Among 10 crystals of space group Pmn2_1, we look for one with a minimum direct gap of 1.3 eV within 0.1 eV. r2SCAN calculations in GPAW handle one candidate after the other. The mean atomic mass is available in advance for every candidate and appears in the table below.

| candidate | mean atomic mass (u) |
|---|---|
| AlCuTe2 | 86.43 |
| GaAgHg2S4 | 88.38 |
| GaAlAs2 | 61.64 |
| AlCuS2 | 38.66 |
| CdAg2GeS4 | 66.13 |
| AlCuSe2 | 62.12 |
| Ag3PS4 | 60.35 |
| Ga2AsP | 61.34 |
| MgCu2SiSe4 | 61.92 |
| In2AsP | 83.88 |

This trend holds for crystals of space group Pmn2_1 in earlier results: as the mean atomic mass gets higher, the minimum direct gap mostly gets smaller. It guides which candidate comes next. For GaAlAs2, the first candidate, the calculation yields 1.8 eV. Too high, so we choose In2AsP, whose mean atomic mass is higher at 83.88 u. Its result is 0.5 eV. From a straight line through the last two points, the target lies at a mean atomic mass near 70.19 u. The nearest remaining crystal, CdAg2GeS4 at 66.13 u, returns 1.0 eV. Since the value is too low, we move to a lower mean atomic mass and calculate MgCu2SiSe4 (61.92 u), which yields 1.3 eV. This is the crystal the search looks for, so the search stops.